The question was which of 11 crystals of space group R3m has a band gap of 3.04 eV, to within 0.10 eV. I calculated the band gap for one candidate at a time with LDA in CP2K. The crystal structures themselves come from an earlier relaxation with r2SCAN.

Here are the candidates with their mean atomic mass, which we already know:

| candidate | mean atomic mass (u) |
|---|---|
| AlGa4As3N2 | 55.9 |
| InB4N5 | 22.8 |
| Zn6CdTe4Se3 | 89.4 |
| ScZnInO4 | 41.3 |
| Al3Ga2As5 | 59.5 |
| CdPb4Te4S | 148.4 |
| Al2B3N5 | 15.6 |
| Ga5Sb2As2P | 77.3 |
| Al5B2N7 | 18.2 |
| ScSbO3 | 42.9 |
| Na3SbSeS3 | 45.7 |

Past results for crystals of space group R3m show the mean atomic mass and band gap moving in opposite directions for the most part, with a higher mean atomic mass generally meaning a smaller band gap. That shaped the order of the search.

AlGa4As3N2 was calculated first and gave a band gap of 0.00 eV. Too low, so I moved to a crystal with a lower mean atomic mass, namely Al5B2N7 (18.2 u), which gave 2.99 eV. So this is the crystal in question, and the search ended after two runs.